We want to find the biaxial strain in the (001) plane at which ScAlN2 (P-4m2) has a volume per atom of 12.24 Å³, to within 0.01 Å³. The calculations are done with PET-MAD-S 1.6+D3(BJ) in UPET. The runs can only be carried out at the following settings: -2.4, -1.6, -0.8 and 0 %.

We begin with −1.6 %, which yields 12.07 Å³. Known from physics: stretching a crystal usually gives it more volume. With the current value too low, the search moves to 0 % and obtains 12.24 Å³. This lies within the tolerance around the target of 12.24 Å³, so the search ends after two runs.